This search looked for a crystal among 12 crystals that contain arsenic whose maximum zone-centre phonon frequency without LO shift was 475 cm⁻¹ to within 10 cm⁻¹. Each candidate was calculated separately with MACE-MPA-0 in MACE 0.3.16. Values of mean nearest-neighbour distance for each candidate, taken from earlier calculations, were as follows.

| candidate | structure | mean nearest-neighbour distance (Å) |
|---|---|---|
| AlGaAsN | P3m1 | 2.10 |
| Nb6SiAs | Pm-3 | 2.62 |
| Al6AsP5 | Cm | 2.32 |
| Ga5As4P | I-4m2 | 2.46 |
| HfTiGa2As2 | C2 | 2.70 |
| Ga3In3As4N2 | Pm | 2.27 |
| CoCuSbAs | P3m1 | 2.47 |
| GaCuPtAs | P3m1 | 2.56 |
| Ni2AsP | C2/m | 2.32 |
| Ga2In2Sb3As | R3m | 2.68 |
| CoAgAs4 | R-3m | 2.53 |
| GaIn5SbAs5 | Cm | 2.64 |

Among crystals that contain arsenic, a larger mean nearest-neighbour distance had mostly gone with a lower maximum zone-centre phonon frequency without LO shift in earlier results, and the choice was guided by this. For the first candidate, HfTiGa2As2, the calculated maximum zone-centre phonon frequency without LO shift was 199 cm⁻¹. To bring the value up toward the target, Ga3In3As4N2 was taken next for its smaller mean nearest-neighbour distance of 2.27 Å. The result was 468 cm⁻¹. The tolerance was met with this crystal, and the search ended.